### Setting the volume per atom of Al2Cu (I4/mcm): a search over biaxial strain in the (001) plane

Target: a volume per atom of 14.849 Å³ for Al2Cu (I4/mcm), within 0.040 Å³. Variable: biaxial strain in the (001) plane. Method: PBEsol in GPAW 26.7.0. The available settings are limited to 0, +1, +2 and +3 %.

Run 1 at +3 % yields 15.171 Å³. The result so far is too high, and stretching a crystal usually gives it more volume. This points to +1 %, which gives 14.733 Å³.

The target lies between the results at +1 % and +3 %. Next run at +2 %, between the two: 14.943 Å³. Result: no suitable setting. The target, 14.849 Å³, is bracketed by +1 % and +2 %, which are adjacent among the available settings. Neither is within tolerance. The nearest value, 14.943 Å³, comes from +2 %. Interpolating linearly gives about +1.6 %.